## Locating a crystal with a set density of states near the Fermi level among crystals of space group Pmm2 that contain platinum

Which of 10 crystals of space group Pmm2 that contain platinum has a density of states near the Fermi level of 0.8 states/eV per atom, within 0.1 states/eV per atom? Candidates are run in turn with PBE in VASP 6.6.1.

The candidates and their volumes per atom, as obtained in earlier calculations, are listed here.

```
candidate,volume per atom (Å³)
KYPt2Bi2,26.25
Cd3Pt3Sn2,21.59
Fe2Ni3Pd2Pt,13.02
PtIrWMo,15.24
MnNi4Pt2Ru,12.93
FeNi6Pt,11.68
Cd3Pt3SnSb,21.81
MnCoPdPt,13.95
FeCoNi3Pt3,13.02
MnCoNi4Pt2,12.52
```

Among crystals of space group Pmm2 that contain platinum, a larger volume per atom has mostly gone with a lower density of states near the Fermi level in earlier results, and the search uses this to choose the next candidate. The search begins with Cd3Pt3Sn2, for which the result is 0.4 states/eV per atom. Too low. Moving to a smaller volume per atom, PtIrWMo (15.24 Å³) is calculated and yields 0.5 states/eV per atom. Since the result is below target, MnCoNi4Pt2 is chosen for its smaller volume per atom of 12.52 Å³. It gives 1.1 states/eV per atom. A straight line through the two latest points meets the target near a volume per atom of 13.88 Å³, so MnCoPdPt (13.95 Å³) is chosen. Result: 0.8 states/eV per atom. That matches the target of 0.8 states/eV per atom, so this crystal is the one sought. The search is complete after four runs.